# SiGeO4 (Fmmm): finding the pressure that gives a chosen minimum direct gap

We seek the pressure at which the minimum direct gap of SiGeO4 (Fmmm) comes to 3.71 eV, within 0.06 eV. Each run is a calculation with PBE in VASP. Runs are possible at 0, 3, 6 and 12 GPa and at no other setting.

The first run, at 0 GPa, gives 3.55 eV. The opening run sat at one end of the range of settings. Its value is too low. This leaves only the settings on one side. The search continues with 6 GPa, which yields 4.06 eV. A linear estimate from the last two runs puts the target near 1.9 GPa. We run at 3 GPa, the closest available setting, and obtain 3.83 eV. The search ends without a setting that meets the tolerance. The target of 3.71 eV is bracketed by the results for 0 GPa and 3 GPa, which are neighbours. Of these, 3 GPa comes closest, with 3.83 eV. Between the two results, a straight line meets the target near 1.7 GPa.